# Tuning the minimum direct gap of ZrHfGe2O8 (P2) by biaxial strain in the (100) plane

At which biaxial strain in the (100) plane does the minimum direct gap of ZrHfGe2O8 (P2) reach 3.644 eV, within 0.004 eV? I answer this question with calculations using WC in Quantum ESPRESSO. The atomic positions and cell shapes are those obtained by an earlier relaxation with r2SCAN. Calculations are available only at the following settings: -1, -0.5, 0, +0.5 and +1 %.

At 0 %, the starting point, the result is 3.625 eV. That is too low, but from one point alone I cannot tell which direction raises it. I therefore tried −1 % and obtained 3.657 eV. A linear estimate from the last two results places the target near −0.59 %. I therefore ran at −0.5 %, the closest setting available, which gives 3.643 eV. This meets the target of 3.644 eV within the tolerance, which concludes the search.

For reference, I collect every run from this section in the following table, in the order in which they were carried out.

| strain (%) | minimum direct gap (eV) |
|---|---|
| 0 | 3.625 |
| −1 | 3.657 |
| −0.5 | 3.643 |